### Looking through films with (11-20) faces for the required electron affinity

My aim is a crystal among 13 films with (11-20) faces with an electron affinity of 3.92 eV, give or take 0.05 eV. I run LDA calculations in GPAW for one candidate after another. The crystal structures used here had already been relaxed with PBEsol before I ran these calculations. Earlier calculations already provide the band gap of each candidate. I list these values here.

| candidate | crystal structure | film | band gap (eV) |
|---|---|---|---|
| GaCuS2(11-20) | P3m1 | 3.7 Å | 1.962 |
| In2AsP(11-20) | R3m | 8.5 Å | 0.960 |
| ZnCdSe2(11-20) | P3m1 | 4.1 Å | 2.505 |
| Al2TeC(11-20) | R3m | 3.6 Å | 1.417 |
| B2PN(11-20) | R3m | 5.8 Å | 1.061 |
| VInC2(11-20) | R3m | 10.2 Å | 0.282 |
| GaTlAsP(11-20) | P3m1 | 6.1 Å | 0.430 |
| Cd3Ge5Pb2N10(11-20) | – | 8 Å, Pb at the surface | 0.503 |
| CdO(11-20) | wurtzite | 7.3 Å | 0.670 |
| HgCdSe2(11-20) | P3m1 | 4.3 Å | 1.837 |
| Na4H2ICl(11-20) | – | 7 Å, I at the surface | 3.142 |
| GaAlN2(11-20) | – | 8 Å, Al at the surface | 2.180 |
| Ga2In2SbAsN2(11-20) | – | 7 Å, Sb at the surface | 0.172 |

Earlier results for films with (11-20) faces show that those with a larger band gap mostly have a smaller electron affinity, and I used this to guide my choice.

Starting with VInC2(11-20), I get 4.21 eV for the electron affinity. Above target, so the next candidate is Cd3Ge5Pb2N10(11-20), with a larger band gap of 0.503 eV. It gives 4.45 eV. Against the rule of thumb, Cd3Ge5Pb2N10(11-20) took the result further from the target. The band gap is clearly not the only factor, and the search goes on. Since the result is too high, I moved to B2PN(11-20), whose band gap is larger at 1.061 eV. The result is 4.49 eV. For B2PN(11-20) the value moved the wrong way, contrary to what the rule of thumb suggests. So the band gap does not decide everything, and I carry on. Since the result is too high, I moved to HgCdSe2(11-20), whose band gap is larger at 1.837 eV. The result is 3.95 eV. This crystal meets the target of 3.92 eV, and I stopped the search here.